Exercise: the density of AlB4PN4 (Cm) as a function of the pressure

Problem: at which pressure does the density of AlB4PN4 (Cm) reach 2.748 g/cm³, within 0.030 g/cm³? We answer this with rev-vdW-DF2 calculations in VASP. Calculations are available only at the following settings: 0, 2.5, 5 and 7.5 GPa.

The first run, at 0 GPa, gives 2.319 g/cm³.

Physics tells us that pressure raises the density. With the current value too low, the search moves to 5 GPa, which gives 2.762 g/cm³.

We have reached the target of 2.748 g/cm³ within the tolerance, so we stop.